Among 11 crystals of space group P4/mmm, one is sought whose minimum direct gap lies within 0.10 eV of 3.95 eV. The minimum direct gap is obtained candidate by candidate from rSCAN calculations in Quantum ESPRESSO. All structures used here had first been relaxed with r2SCAN. The mean atomic mass of each candidate is already known and is listed below.

```
candidate	mean atomic mass (u)
BaSrZr2O6	50.34
Ba2HfTiO6	59.70
BaSrHf2O6	67.79
WMoO6	46.97
Mg3BN3	17.96
BaSrZrHfO6	59.07
BaSrHfTiO6	54.73
BaSrTi2O6	41.67
Ca2ScNbO6	31.40
Sr2ScNbO6	40.91
Ba3ZrHf2O9	66.95
```

The choice is guided by earlier results for crystals of space group P4/mmm, in which a higher mean atomic mass is mostly accompanied by a larger minimum direct gap.

The first calculation, for Sr2ScNbO6, yields 1.29 eV. The result falls short of the target. The next candidate is therefore BaSrHf2O6, whose mean atomic mass is higher at 67.79 u, and it yields 4.11 eV. A linear estimate from the last two results places the target near a mean atomic mass of 66.26 u. The closest remaining candidate is Ba3ZrHf2O9, at 66.95 u, which yields 3.96 eV. With the target of 3.95 eV met within the tolerance, the search ends here, after three runs, with this crystal.